### Identifying a crystal with a given volume per atom among crystals that contain lithium

Objective: one of 16 crystals that contain lithium with a volume per atom of 8.39 Å³, to within 0.60 Å³. Method: CHGNet 0.3.0 in the chgnet package, one candidate per run. The candidates and their known mean atomic mass:

| candidate | structure | mean atomic mass (u) |
|---|---|---|
| LiLaSO | P4/nmm | 48 |
| LiZnN | half-Heusler | 29 |
| NaLiB2C2 | P-6m2 | 13 |
| Cs2LiInF6 | Fm-3m | 50 |
| Li2ZrF6 | P-31m | 24 |
| LiPt2 | cubic Laves | 132 |
| LiPd | WC type | 57 |
| LiNbO3 | R-3 | 30 |
| Li2SnO2 | P-3m1 | 33 |
| Li2NbVO6 | R3 | 25 |
| Li5CdAg6Sn4 | Fmm2 | 79 |
| LiAlO2 | R-3m | 16 |
| Li2Te | antifluorite | 47 |
| LiGa2Rh | Heusler | 62 |
| LiAuSn2 | P-3m1 | 110 |
| Li3Ti8O16 | P-4m2 | 24 |

Candidates are ordered using a trend found earlier for crystals that contain lithium, in which a higher mean atomic mass mostly goes with a larger volume per atom.

The first candidate, Li3Ti8O16, gives a volume per atom of 11.24 Å³. Since the result is too high, the next candidate has a lower mean atomic mass. NaLiB2C2, with 13 u, gives 8.70 Å³. This is the crystal that was sought, and the search ends.